The aim is to identify, among 10 crystals that contain phosphorus, a crystal with an effective hole mass of 0.14 mₑ within 0.03 mₑ, calculating the effective hole mass of one candidate after another with r2SCAN+D3(BJ) in GPAW 26.7.0.

For each candidate the band gap is already known from earlier calculations, and these values are collected in the following table.

| candidate | structure | band gap (eV) |
|---|---|---|
| SiP2 | Pbam | 1.3 |
| AlB3PN3 | P3m1 | 0.9 |
| CaBe2P2 | P-3m1 | 1.0 |
| AlGa2As2P | I-4m2 | 1.8 |
| Ga3BP4 | P-43m | 1.4 |
| SbPO4 | P2_1/m | 4.6 |
| AsPTe3 | C2/m | 0.3 |
| Li3P | P6/mmm | 1.3 |
| PHF2 | P2_12_12_1 | 3.4 |
| AlB3P4 | Cm | 0.7 |

Earlier results for crystals that contain phosphorus show that those with a larger band gap mostly have a larger effective hole mass, and this guides the choice of candidates.

Starting with AlGa2As2P, the calculation gives 0.21 mₑ.

The value is too high, which points to a smaller band gap. The next choice, Ga3BP4 at 1.4 eV, yields 0.31 mₑ.

The result for Ga3BP4 moved away from the target, against the rule of thumb, so the band gap is clearly not all that counts. The search continues nonetheless. As the result is too high, the search moves to a smaller band gap and takes AlB3P4 (0.7 eV), which comes out at 0.33 mₑ.

For AlB3P4 the result departed from the target against expectation, showing that the band gap is only part of the picture. The search carries on from here. As the result is too high, the search moves to a smaller band gap and takes AsPTe3 (0.3 eV), which comes out at 0.13 mₑ.

This result lies within the tolerance, and the crystal is the one sought.